# Exercise: finding a wanted volume per atom among crystals of two elements

Our target is a volume per atom of 16.28 Å³, with a tolerance of 0.60 Å³. The candidates are 11 crystals of two elements. We compute their volumes per atom one by one with PBE in VASP. The mean atomic mass of each candidate is already known. It is listed below.

```
candidate  structure  mean atomic mass (u)
PTe            Fd-3m                  79.3
LiF           P3_121                  13.0
Sn3H2           R-3m                  71.6
GaSb            I4mm                  95.7
Au2Os         P6/mmm                 194.7
Zr2C          I4/mcm                  64.8
Sr2W            Pnnm                 119.7
SnO        rock salt                  67.4
Li3B        P6_3/mmc                   7.9
CuW2          P6_422                 143.7
MnAl2       fluorite                  36.3
```

Earlier results give us a guide for crystals of two elements. The mean atomic mass and the volume per atom mostly rise together in them. So a higher mean atomic mass points to a larger volume per atom.

The first candidate is Li3B. Its volume per atom comes out as 11.86 Å³. The last result lies below the target. We pick MnAl2, since its mean atomic mass of 36.3 u is higher. Its result is 15.97 Å³. The value 15.97 Å³ for MnAl2 lies within the tolerance. So MnAl2 is the answer, found after two runs.